The goal is the strain along [001] under uniaxial stress that brings the volume per atom of Nb2O5 (C2/m) to 14.131 Å³, within 0.020 Å³. We calculate with PBEsol in SIESTA. For this question, the data set offers runs at -1.2, 0, +1.2 and +2.4 % and nowhere else.

At 0 %, the first calculation yields 13.928 Å³. Because the value is too low and stretching a crystal usually gives it more volume, the search chooses +1.2 % next. That run returns 14.036 Å³. A straight line through the last two runs reaches the target at about +2.3 %. The nearest available setting is +2.4 %, which gives 14.135 Å³. This lies within the tolerance, so the search stops.